This memo tracks a search over 14 films that contain oxygen. Target electron affinity: 4.5 eV, within 0.2 eV. Runs use PBEsol in SIESTA, one crystal at a time. All geometries come from a prior relaxation with LDA. Band gap for each candidate, known from earlier calculations:

| candidate | crystal structure | film | band gap (eV) |
|---|---|---|---|
| Au4S3O3(100) | C2 | 8.6 Å | 0.3 |
| NaNbO3(11-20) | R3c | 8.1 Å | 2.8 |
| ZrSiO4(110) | I4_1/amd | 7.0 Å | 4.2 |
| LiNbO3(11-20) | R3c | 7.6 Å | 2.6 |
| KScO2(11-20) | R-3m | 4.8 Å | 2.7 |
| TiO2(110) | P4_2/mnm | 9.7 Å | 1.4 |
| YTaO4(010) | P2/c | 5.4 Å | 4.7 |
| LaTaO4(001) | P2_1/c | 3.8 Å | 4.3 |
| ScInO3(0001) | R-3 | 14.2 Å | 3.1 |
| MgSiO3(001) | Pnma | 9.5 Å | 3.6 |
| TaNbO5(100) | Pmn2_1 | 3.8 Å | 2.6 |
| Al2O3(001) | C2/m | 21.7 Å | 3.0 |
| HfSiO4(110) | I4_1/amd | 9.2 Å | 4.6 |
| LaYSc2O6(010) | Cm | 6.8 Å | 3.0 |

Guide for the choice: among films that contain oxygen, a larger band gap has mostly come with a smaller electron affinity in earlier results. Run 1 is ZrSiO4(110). The electron affinity comes out at 3.4 eV. Too low. We choose ScInO3(0001), with a smaller band gap of 3.1 eV. It gives 3.1 eV. The result for ScInO3(0001) moved away from the target, against the rule of thumb. The band gap does not decide alone. The search continues. Since the value is too low, a candidate with a smaller band gap is chosen, namely TiO2(110) (1.4 eV). The calculation gives 5.9 eV. Too high, so we look for a larger band gap. LiNbO3(11-20) has 2.6 eV. It gives 4.4 eV. The target was 4.5 eV. This crystal meets it, so the search stops.